## Minimum optical phonon frequency target across crystals of space group I4/mcm

Target: minimum optical phonon frequency of 51.15 cm⁻¹, tolerance 2.00 cm⁻¹, among 12 crystals of space group I4/mcm. Minimum optical phonon frequency is computed per candidate, using PET-OMat-S in UPET. Bulk modulus of the candidates, from earlier calculations:

\begin{tabular}{lr}
\hline
candidate & bulk modulus (GPa) \\
\hline
Fe5SnB2 & 151 \\
NaGaS2 & 31 \\
CuIr2 & 243 \\
KPb2Br5 & 13 \\
Th2Ag & 71 \\
Al3Mo5 & 185 \\
Fe5GeB2 & 171 \\
Ta2Ir & 234 \\
Th2Zn & 67 \\
In2Ni & 57 \\
CrCdF4 & 84 \\
La3In4Cl & 50 \\
\hline
\end{tabular}

Guide for the selection: in earlier results for crystals of space group I4/mcm, bulk moduli and minimum optical phonon frequencies mostly rise together.

First candidate: Al3Mo5. Minimum optical phonon frequency: 69.25 cm⁻¹.

The result is above target, so Fe5SnB2, with a lower bulk modulus of 151 GPa, is next. It gives 88.74 cm⁻¹.

Fe5SnB2 moves away from the target despite its bulk modulus. The rule of thumb is only rough. Result too high. Next candidate In2Ni, bulk modulus 57 GPa, lower than before. Result 64.13 cm⁻¹.

Result too high. Next candidate KPb2Br5, bulk modulus 13 GPa, lower than before. Result 19.69 cm⁻¹.

A straight line through the last two results puts the target at a bulk modulus of about 44 GPa. Closest remaining: La3In4Cl (50 GPa), giving 51.78 cm⁻¹.

La3In4Cl meets the target with 51.78 cm⁻¹, after five runs.